The question here concerns HfTi2V3N6 (C2/m): for what strain along [001] under uniaxial stress is its uniaxial stress equal to -5.97 GPa, within 1.00 GPa? I address it with PBEsol, as implemented in VASP 6.6.1. The available data are limited to the settings -2, -1, +1 and +2 %.

I started the search at +1 %, where the value comes out as 5.00 GPa. It is known that more stretching needs more tensile stress. With the current value too high, this points me towards -2 %, where the result is -12.56 GPa. From the last two runs, a linear estimate puts the target at roughly -0.9 %. At -1 %, the nearest available setting, the result is -5.85 GPa. The result falls within the tolerance, and three runs were enough to reach it.

For reference, I collect every run from this section in the following table, in the order in which they were carried out.

\begin{tabular}{lr}
\hline
strain (\%) & uniaxial stress (GPa) \\
\hline
1 & 5.00 \\
-2 & -12.56 \\
-1 & -5.85 \\
\hline
\end{tabular}